The task is to find, among 10 crystals that contain aluminium, one with a band gap on the k-point mesh of 2.24 eV, within 0.07 eV. Candidates are calculated one by one with PBE+U in VASP 6.6.1. A gap below 0.1 eV counts as zero. Each candidate's mean atomic mass is already available. The table shows it:

| candidate | structure | mean atomic mass (u) |
|---|---|---|
| Ba2Al6FeO12 | R-3 | 33 |
| Gd15Al4Ga | R3 | 127 |
| Rb2V2Al2O7 | P1 | 34 |
| EuMnAl2Ga | Pnma | 66 |
| Sr2EuAlBi3 | Cmce | 140 |
| Gd6AlCd22 | Fm-3m | 119 |
| Mn2Al4O9 | Pbam | 24 |
| Eu4AlTl | F-43m | 140 |
| EuAl4Rh | Pmma | 60 |
| Mg3AlFeO6 | R3m | 23 |

Earlier results for crystals that contain aluminium show that a higher mean atomic mass mostly goes with a smaller band gap on the k-point mesh. This guides the choice among these candidates. For the first candidate, Rb2V2Al2O7, the band gap on the k-point mesh is 1.83 eV. Since the result is too low, the next choice is Mg3AlFeO6, with a lower mean atomic mass of 23 u. The calculation gives 2.22 eV. Its result meets the target of 2.24 eV. This crystal is the answer.